We asked at which share of As replaced by P the mean nearest-neighbour distance of GaAs (zinc blende) reaches 2.3840 Å, to within 0.0050 Å, and answered this with SevenNet-l3i5 calculations in SevenNet. Runs could be performed only at 0, 25, 50, 75 and 100 %.

The first run, at 0 %, gives 2.4911 Å. Because the first run was made at an extreme setting and its value came out too high, the search can move in one direction only. With 50 %, the result is 2.4118 Å.

A straight line through the last two runs reaches the target at about 68 %. The nearest available setting is 75 %, which gives 2.3961 Å. The linear estimate based on the last two runs is about 94 %. At 100 %, the nearest setting available, the result is 2.3839 Å. The result falls within the tolerance, which completes the search after four runs.